Finding the share of Se replaced by S that gives La2Se2O (P2_1/c) the wanted lattice parameter b

The goal is a lattice parameter b of 7.3945 Å, within 0.0040 Å, for La2Se2O (P2_1/c). The setting to adjust is the share of Se replaced by S, and each run uses PBEsol in VASP 6.6.1. The settings that can be run are 0, 12.5, 62.5, 87.5 and 100 %, and nothing in between.

At 62.5 %, the first run gives 7.3039 Å. This is too low, and a single run does not show which way to go, so a second run is made at 100 %. It gives 7.2520 Å. The last step went the wrong way, so the next run is at 12.5 %, on the other side. It gives 7.3843 Å. Next, a linear estimate from the last two runs gives about 6 %, so the run is made at 0 %. It gives 7.3949 Å. With 7.3949 Å at 0 %, the search is finished after four runs.

To summarise, the next table shows all of these runs in the order they were performed.

| share replaced (%) | b (Å) |
|---|---|
| 62.5 | 7.3039 |
| 100 | 7.2520 |
| 12.5 | 7.3843 |
| 0 | 7.3949 |